Here are 12 crystals that contain niobium. We want one whose formation energy comes to −1.5077 eV/atom, within 0.0700 eV/atom. Candidates are calculated one after another with PBEsol in VASP.

The following table shows the volume per atom of each candidate. These values come from earlier calculations.

```
candidate         volume per atom (Å³)
YNb (R-3m)                       22.32
HfNb2NiSi4 (Pm)                  14.82
Hf2Nb3N5 (R-3m)                  10.82
TaNb3P4 (Cc)                     15.52
NbMo (Cmmm)                      16.26
LiScNbBiO6 (Pm)                  13.30
HfTaNbN3 (P3m1)                  10.75
HfTiNbVN4 (P2/m)                 10.02
TiNbSe4 (Pmn2_1)                 20.98
Nb2AgBiO6 (Pmm2)                 12.45
Nb2NiPt (Pmm2)                   14.98
ZrNbCN (R3m)                     11.47
```

Earlier results for crystals that contain niobium show a pattern. Those with a larger volume per atom mostly have a higher formation energy. That helps steer the search. Starting with NbMo, we get −0.0867 eV/atom. The result is too high. The next pick is HfTiNbVN4, with a smaller volume per atom of 10.02 Å³. It returns −1.5619 eV/atom. The result falls within the tolerance. This is the crystal the search set out to find.